### Which of the crystals that contain germanium has the wanted density

We search 13 crystals that contain germanium for a density of 4.994 g/cm³, with a tolerance of 0.200 g/cm³. Candidates are calculated one by one using PBEsol in VASP 6.6.1.

Below, the candidates are listed with their known mean atomic mass.

| candidate | structure | mean atomic mass (u) |
|---|---|---|
| ZrGeO4 | C2/m | 37.98 |
| Gd2SiGe | Amm2 | 103.80 |
| BaPtGe | P-6m2 | 135.01 |
| V5Ge3 | I4/mcm | 59.08 |
| Si2GeC3 | P6_3mc | 27.47 |
| CaCu2GeSe4 | I-4 | 69.46 |
| Nb3Si5Ge4C4 | Pm | 47.36 |
| Si3Ge3P8 | C2 | 39.28 |
| Pt2Ge | Pnma | 154.26 |
| Si2GeSnO8 | Immm | 31.29 |
| GeF2 | fluorite | 36.88 |
| Si7Ge4Sn | Cm | 50.49 |
| Ni5PdGe3 | Amm2 | 68.64 |

Earlier results for crystals that contain germanium show that those with a higher mean atomic mass mostly have a higher density. This guides the choice of the next candidate.

For BaPtGe, the first candidate, the calculation gives 8.740 g/cm³. The value is too high. Gd2SiGe, with a lower mean atomic mass of 103.80 u, comes next and gives 7.813 g/cm³. This is too high, so the next candidate has a lower mean atomic mass: CaCu2GeSe4, with 69.46 u. It gives 4.809 g/cm³. This is the crystal the search was looking for.